Among 13 crystals that contain caesium, which one has a density of 4.24 g/cm³, within 0.10 g/cm³? r2SCAN+rVV10 calculations in VASP 6.6.1 are run for one candidate at a time.

The table lists the mean atomic mass of all candidates, known beforehand.

```
candidate                   mean atomic mass (u)
CsCaF3 (cubic perovskite)                     46
CsCdF3 (cubic perovskite)                     60
Cs2PtI6 (Fm-3m)                              136
CsCdCl3 (cubic perovskite)                    70
CsPbCl3 (R3m)                                 89
Cs2PdI6 (I4/mmm)                             126
CsCaCl3 (cubic perovskite)                    56
CsKAgSbCl6 (F-43m)                            61
CsCaBr3 (cubic perovskite)                    83
CsKAgAuCl6 (F-43m)                            69
Cs2SeCl6 (Fm-3m)                              62
Cs2CaH2Cl2 (P4/mmm)                           54
CsBr (CsCl type)                             106
```

Earlier results for crystals that contain caesium show that a higher mean atomic mass mostly goes with a higher density. This guides the choice. Starting with Cs2SeCl6 gives a density of 3.49 g/cm³. Too low, so the search moves to a higher mean atomic mass. CsPbCl3 has 89 u and gives 4.16 g/cm³. This is the crystal searched for. The search ends.